# Biaxial strain in the (111) plane as a means of setting the volume per atom of HfN (rock salt)

At which biaxial strain in the (111) plane does the volume per atom of HfN (rock salt) come to 11.741 Å³, to within 0.020 Å³? Calculations with PBEsol in GPAW are used to answer this. Calculations are available only at the following settings: 0, +1.2, +2.4 and +3.6 %.

The first run, at 0 %, gives 11.443 Å³.
So far the result is too low. It is known that stretching a crystal usually gives it more volume. The search therefore moves to +1.2 %, which yields 11.586 Å³.
The straight line defined by the last two runs meets the target at approximately +2.5 %. The next run is therefore made at +2.4 %, the nearest available setting, giving 11.740 Å³.
With this result inside the tolerance, the search is complete after three runs.